Which of the crystals that contain oxygen reaches a target minimum direct gap

To identify which of 15 crystals that contain oxygen has a minimum direct gap of 0.88 eV within 0.20 eV, we calculate the candidates one at a time with PBE+D3(BJ) in Quantum ESPRESSO.

Earlier calculations provide the mean nearest-neighbour distance for every candidate, as the following table shows.

| candidate | structure | mean nearest-neighbour distance (Å) |
|---|---|---|
| Al2O3 | R3m | 1.8735 |
| Ba2SeO | P3m1 | 2.7069 |
| MgSnO2 | P4/nmm | 2.0621 |
| AlHO2 | Pnma | 1.3742 |
| BaO | P4/nmm | 2.5854 |
| AlHO2 | Cmc2_1 | 1.4577 |
| GeO2 | P4_2/nmc | 1.7884 |
| ZnO | P6_3/mmc | 1.8875 |
| RbHO | P2_1/m | 1.5824 |
| BaO2 | I4/mmm | 1.8980 |
| AlGaO3 | R3m | 1.8591 |
| H2O | Cmc2_1 | 1.0167 |
| MgSn3O4 | Amm2 | 2.1114 |
| MgZnH4O4 | C2/m | 1.2056 |
| AgSbO2 | P4mm | 2.1818 |

For crystals that contain oxygen, earlier results link a larger mean nearest-neighbour distance to a smaller minimum direct gap in most cases, which directs the search.

Starting with BaO2, we find a minimum direct gap of 2.33 eV.

The value exceeds the target, and we choose AgSbO2, whose mean nearest-neighbour distance is larger at 2.1818 Å. It gives 1.07 eV.

The result identifies this crystal as the one sought.